Finding the pressure that gives Hf2TiPb3O9 (P4/mmm) the lattice parameter c we want

At which pressure does Hf2TiPb3O9 (P4/mmm) reach a lattice parameter c of 12.077 Å, within 0.010 Å? We answer that by running MACE-MPA-0 calculations in MACE. We can only run it at 0, 4, 8 and 12 GPa, so those are the settings to pick from.

Starting at 0 GPa, we get 12.250 Å. We know that pressure usually shortens the lattice parameters. With the current value too high, the sensible next step is 8 GPa, and that gives 12.076 Å.

This is close enough to 12.077 Å, within the tolerance, so the search is done after two runs. Between the runs, exactly 12.077 Å would fall at approximately 7.95 GPa, by interpolation.